The question here is at which share of P replaced by As the lattice parameter c of AlIn4SbP4 (I-4) comes to 6.038 Å, to within 0.009 Å. Calculations with PBEsol in VASP are used to find it. We are restricted here to a fixed set of settings, namely 0, 25, 50, 75 and 100 %.

A first run at 0 % gives a value of 5.913 Å. Since the first run sat at an extreme setting and gave too low a value, only one direction is left to search. The next run used 25 %. It gave 5.956 Å.

Fitting a straight line to the last two points, we expect the target at roughly 73 %. The closest available choice, 75 %, yields 6.043 Å. That lies close enough to the target of 6.038 Å, and the search is complete after three runs.

The table below lists all the runs described above, in the order in which they were carried out.

| share replaced (%) | c (Å) |
|---|---|
| 0 | 5.913 |
| 25 | 5.956 |
| 75 | 6.043 |